Among 10 crystals that contain zinc, we look for a minimum direct gap of 0.90 eV within 0.07 eV, computing each candidate with PBEsol in SIESTA 5.4.2.

For each candidate we already know the mean atomic mass, given below:

| candidate | structure | mean atomic mass (u) |
|---|---|---|
| MgZnSe2 | P6_3mc | 61.91 |
| ScZnGaO4 | R3m | 34.87 |
| Zn4PTe2Br | Pmm2 | 78.45 |
| Zn4Hg2Te4SeS | C2 | 107.01 |
| KLiZnS2 | I-4m2 | 35.11 |
| Mg2Zn3S5 | R3m | 40.51 |
| Zn3CdSe4 | R3m | 78.05 |
| ZnGa2Te4 | I-4 | 102.18 |
| MgZnGe2O6 | Cm | 33.09 |
| Zn4Se3S | R3m | 66.31 |

Among crystals that contain zinc, a higher mean atomic mass has mostly gone together with a smaller minimum direct gap in earlier results, and the search makes use of this.

The first candidate is ScZnGaO4, and its minimum direct gap comes out as 2.45 eV.

To lower the result, we pick Zn4PTe2Br, whose mean atomic mass is higher at 78.45 u. The calculation gives 0.90 eV.

The result lies within the tolerance. We take this crystal as the answer and end the search.